Among 13 crystals of four elements, we search for one with an exciton binding energy of 0.82 eV, within 0.02 eV. Candidates are calculated one at a time with HSE06+BSE in VASP 6.6.1. The underlying structures come from a prior relaxation with r2SCAN.

Each candidate's refractive index at 589 nm with excitons, as obtained in earlier calculations, is given in the table.

| candidate | refractive index at 589 nm, with excitons |
|---|---|
| YScNb2O8 (I-4) | 2.295 |
| CaTi2PbO6 (Pmm2) | 2.317 |
| AgCSN (R3m) | 2.066 |
| Mg2TiSnO6 (R3) | 2.120 |
| Li2BeSnS4 (I-4) | 2.420 |
| SrGa2Ge2O8 (P-3) | 1.771 |
| Sr2TaAlO6 (Fm-3m) | 2.136 |
| Sr2NbGaO6 (Fm-3m) | 2.218 |
| MgZrTiO5 (Cmc2_1) | 2.147 |
| Ba2TaAlO6 (Fm-3m) | 2.203 |
| Zr2GeSnO8 (I-4) | 2.223 |
| CuBC4N4 (P-43m) | 1.964 |
| SiBPN4 (R3) | 2.025 |

The choice is guided by earlier results for crystals of four elements: where the refractive index at 589 nm with excitons is higher, the exciton binding energy is mostly smaller.

We start with Sr2TaAlO6, which gives 0.75 eV.

Too low, so we move to a lower refractive index at 589 nm with excitons: Mg2TiSnO6, with 2.120, gives 0.81 eV.

This is within tolerance of the target, 0.82 eV, so this crystal is the one sought. The search took two runs.